The task is to find, among 9 crystals that contain copper, a crystal with a formation energy of −2.58 eV/atom. The tolerance is 0.06 eV/atom. The calculations use r2SCAN in VASP 6.6.1, one candidate at a time. Earlier calculations give the mean nearest-neighbour distance of each candidate. The table lists them.

```
candidate            mean nearest-neighbour distance (Å)
VCuCl2F (P2/m)                                     2.251
Ni2Cu3Ag4Sn3 (P3m1)                                2.649
CuScO2 (P6_3/mmc)                                  1.902
ScCr2CuS4 (P4/mmm)                                 2.335
CsCu4S3 (P4/mmm)                                   2.473
Ti2Cu5AgW2 (P4mm)                                  2.594
InTlCu2Se4 (P222_1)                                2.477
TiCu6W (Pmm2)                                      2.526
Cu2AgSn (P-6m2)                                    2.542
```

Within crystals that contain copper, crystals with a larger mean nearest-neighbour distance mostly show a higher formation energy. This comes from earlier results. It guides which candidate we try.

The first candidate is Ti2Cu5AgW2. Its formation energy comes out at 0.14 eV/atom. Since the result is too high, the next candidate has a smaller mean nearest-neighbour distance. It is CuScO2, whose mean nearest-neighbour distance is 1.902 Å. The calculation gives −2.62 eV/atom. This value is close enough to −2.58 eV/atom. The search is complete after two runs.